This page records a search for the biaxial strain in the (0001) plane that brings the minimum direct gap of BN (P6_3/mmc) to 4.89 eV (tolerance 0.02 eV), using G0W0@PBEsol as implemented in VASP. The crystal structures used here had previously been relaxed with rVV10. Only the following settings can be computed: 0, +1.2, +2.4 and +3.6 %.

The value obtained at 0 %, the starting point, is 5.27 eV. The value from the first run, taken at an end of the range, was too high. Since the search cannot go further in that direction, it proceeds to +2.4 %, where the value is 5.01 eV. A straight line through the last two runs reaches the target at about +3.5 %. The nearest available setting, +3.6 %, gives 4.88 eV. This result is close enough to the target, within the stated tolerance, and the search ends at this point.